# Searching crystals that contain ruthenium for a given Debye temperature

This entry searches 11 crystals that contain ruthenium for a Debye temperature of 494 K within 8 K, calculating one candidate at a time by PBE in VASP.

For each candidate, the table gives its volume per atom from earlier calculations.

```
candidate                  volume per atom (Å³)
Zn2RhRu (Heusler)                         13.86
MnRu (CsCl type)                          13.38
TaRuN (P4/nmm)                            12.16
Al2CuRu (P4/mmm)                          13.47
AlRuO3 (cubic perovskite)                 10.16
Ru2SiGe (Heusler)                         13.35
Al2CoRu (Heusler)                         12.64
RuAs4 (P2_1/c)                            19.31
Zr3Ru2WSi3 (Amm2)                         16.27
ScAl2Ru3 (P-3m1)                          14.56
RuGe (CsCl type)                          14.00
```

Earlier results for crystals that contain ruthenium show that those with a larger volume per atom mostly have a lower Debye temperature, and I use this to guide the choice.

1. I start with Zn2RhRu and obtain 343 K.
2. Since the result lies below the target, I choose a candidate with a smaller volume per atom. It is AlRuO3 (10.16 Å³), and the result is 569 K.
3. From the last two results, a straight line points to a volume per atom of about 11.39 Å³. I take TaRuN, whose volume per atom of 12.16 Å³ is the closest remaining, and get 487 K.

The search is complete after three runs, since this is the crystal sought.